The aim is to find the biaxial strain in the (0001) plane at which ZnBeS2 (P3m1) has a density of 3.38 g/cm³, to within 0.02 g/cm³. Each trial setting is calculated with PBEsol using Quantum ESPRESSO 7.5. Runs are available at -3, -1.5, 0, +1.5 and +3 % and at no other settings.

We begin at 0 % and obtain 3.45 g/cm³.

The value obtained so far is too high. Since stretching a crystal usually lowers its density, the next run uses +3 %, which gives 3.30 g/cm³.

The linear estimate from the last two runs is about +1.4 %. The nearest setting we can use is +1.5 %, and it gives 3.38 g/cm³.

The result is close enough to the target of 3.38 g/cm³, and no further runs are needed.